## Crystals that contain bismuth screened by formation energy

We seek, among 11 crystals that contain bismuth, one whose formation energy is -1.820 eV/atom within 0.090 eV/atom, calculating the formation energy of one candidate at a time with PBE in Quantum ESPRESSO 7.5.

For each candidate, the mean nearest-neighbour distance is already available from earlier calculations:

| candidate | structure | mean nearest-neighbour distance (Å) |
|---|---|---|
| LaBi | NiAs type | 3.37 |
| AlInBi2 | R-3m | 3.02 |
| RbRu2BiO6 | P4/mmm | 2.12 |
| BiSb | rock salt | 3.19 |
| Ba2InBi | Amm2 | 3.43 |
| ScBiTeO2 | I4mm | 2.42 |
| GaBi3O6 | R3 | 2.13 |
| Ba6Na2BiSbO12 | R-3 | 2.29 |
| Na2BiSbO4 | P1 | 2.14 |
| LaFe2BiO6 | R3 | 2.05 |
| TaSi2BiO8 | I-4m2 | 1.75 |

In earlier results for crystals that contain bismuth, the formation energy is mostly higher where the mean nearest-neighbour distance is larger. This is used to select among the candidates. Starting with AlInBi2, the formation energy comes out as 0.117 eV/atom. Since the last result is too high, the next candidate has a smaller mean nearest-neighbour distance: TaSi2BiO8, at 1.75 Å, giving -2.345 eV/atom. The last two results, joined by a straight line, place the target near a mean nearest-neighbour distance of 2.02 Å. LaFe2BiO6, with 2.05 Å, comes nearest and gives -1.821 eV/atom. The target is -1.820 eV/atom, and this crystal meets it. Total: three runs.